It is to be determined which of 12 crystals of three elements reaches a band gap of 2.042 eV, with a tolerance of 0.100 eV. The calculations are run one candidate at a time in Quantum ESPRESSO 7.5, with PBEsol+U. The crystal structures had been relaxed with PBEsol before these calculations.

The table below gives the known mean atomic mass of every candidate.

\begin{tabular}{lr}
\hline
candidate & mean atomic mass (u) \\
\hline
MgTiO3 (R3m) & 24.0 \\
Hg2SeS (P3m1) & 128.1 \\
ZnRh2O4 (spinel) & 47.9 \\
TiSiO4 (F-43m) & 23.3 \\
Hf3SnO8 (I-42m) & 65.2 \\
SnSiO4 (Cmmm) & 35.1 \\
Hg5SeS4 (R3m) & 121.0 \\
Zn4TeS3 (P-43m) & 60.7 \\
TaVO5 (P2/m) & 44.6 \\
TiSiO4 (Fmmm) & 23.3 \\
CaIn2Te4 (I-4) & 111.4 \\
CdFe2O4 (I4\_1/amd) & 41.2 \\
\hline
\end{tabular}

Previous calculations on crystals of three elements mostly show a smaller band gap for those with a higher mean atomic mass. The search was guided accordingly.

1. The search is started with TaVO5. Its band gap is found to be 1.041 eV.
2. With the result below the target, TiSiO4 (F-43m) is calculated next, as its mean atomic mass of 23.3 u is lower. This yields 4.316 eV.
3. Fitting a straight line to the last two results gives a mean atomic mass of about 38.1 u. So SnSiO4 is next, at 35.1 u. Its result is 2.089 eV.

2.089 eV is calculated for SnSiO4, so the target is met.